Candidates for a given shear modulus among crystals that contain selenium

Among 14 crystals that contain selenium, a crystal with a shear modulus of 23.57 GPa, within 0.90 GPa, is sought. Candidates are calculated one after the other with PET-OMat-S in UPET 0.3.1.

Earlier calculations provide the volume per atom of every candidate, as shown below.

```
candidate    structure  volume per atom (Å³)
VGaCu2Se4          I-4                 22.49
BeCdHgSe3         P3m1                 25.72
HgSn2Se3         P-3m1                 26.76
ZnFe2Se4        spinel                 19.15
Ba2Sr2TeSe3       P4mm                 36.36
Sn2PbTe2Se        P3m1                 32.16
Pb3Te2Se         P-6m2                 33.90
Cd3HgSe4         P-43m                 30.13
Mg3HgSe2S2        Cmm2                 25.86
Ca3SeS2          P-3m1                 24.40
Ba2TaAlSe6      P4/mmm                 26.89
MgZn3Cd3Se7        R3m                 26.73
MnWSeS            P3m1                 15.83
NaSbSeS            R3m                 24.89
```

For crystals that contain selenium, it is known from earlier results that a larger volume per atom mostly goes with a lower shear modulus. Candidates are chosen with this in mind.

A first calculation was made for Pb3Te2Se, giving 13.90 GPa.

To bring the result up, a candidate with a smaller volume per atom is needed. The next calculation is for Cd3HgSe4, with a volume per atom of 30.13 Å³, and gives 14.59 GPa.

The value is too low. The search moves to a smaller volume per atom. For BeCdHgSe3, with 25.72 Å³, the result is 16.26 GPa.

Since the result was too low, VGaCu2Se4 was chosen next for its smaller volume per atom of 22.49 Å³. A value of 19.16 GPa was obtained.

A straight line through the last two results puts the target at a volume per atom of about 17.58 Å³. Of the remaining candidates, ZnFe2Se4 comes nearest (19.15 Å³), and it gave 28.78 GPa.

At this stage the search is considered complete, with no crystal found. The results so far, read together with the search rule, point to a volume per atom between 19.15 Å³ and 22.49 Å³. No untried candidate is located in that range. Of all the results, the one for VGaCu2Se4 came closest, at 19.16 GPa. The total effort amounted to five runs.